The question is at which pressure the minimum optical phonon frequency of Cu2O (Pn-3m) reaches 24.4 cm⁻¹, within 1.0 cm⁻¹. I answered it with PET-OMat-S+D3(BJ) calculations in UPET 0.3.1. The settings available are 0, 2.5, 5 and 7.5 GPa. No other values can be run.

Starting at 0 GPa, the run gives 50.0 cm⁻¹. Too high on the first try, and that try was already at one end of the range. So the remaining candidates all lie on one side, and the next run uses 5 GPa, giving 42.2 cm⁻¹. The direction was right, but the change was too small. Going further, to 7.5 GPa, gives 24.8 cm⁻¹. The result is within the tolerance around the target, which ends the search after three runs.